Searching crystals of three elements for a crystal with a given minimum direct gap

Among 10 crystals of three elements, we look for a minimum direct gap of 0.80 eV within 0.08 eV, running PBE+D2 calculations in Quantum ESPRESSO for one candidate at a time. The crystal structures come from an earlier relaxation with rev-vdW-DF2. The table below lists the mean atomic mass of each candidate, which is already known.

| candidate | structure | mean atomic mass (u) |
|---|---|---|
| AlBN2 | P-62m | 16.45 |
| SnPS3 | C2/m | 49.17 |
| MoTeSe | Pm | 100.84 |
| B3PN2 | C2/m | 15.24 |
| AlBN2 | Amm2 | 16.45 |
| AlBN2 | P3m1 | 16.45 |
| Mo4Te5Se3 | Pm | 104.89 |
| NiPS3 | C2/m | 37.17 |
| InB2N3 | R-3c | 29.74 |
| InBN2 | P-62m | 38.41 |

The choice follows a trend from earlier results for crystals of three elements: where the mean atomic mass is higher, the minimum direct gap is mostly smaller.

1. The search begins with SnPS3. Its minimum direct gap is 1.13 eV.
2. To bring the value down, we take MoTeSe, a crystal with a higher mean atomic mass of 100.84 u. The result is 0.81 eV.

The result identifies this crystal as the one sought, which completes the search.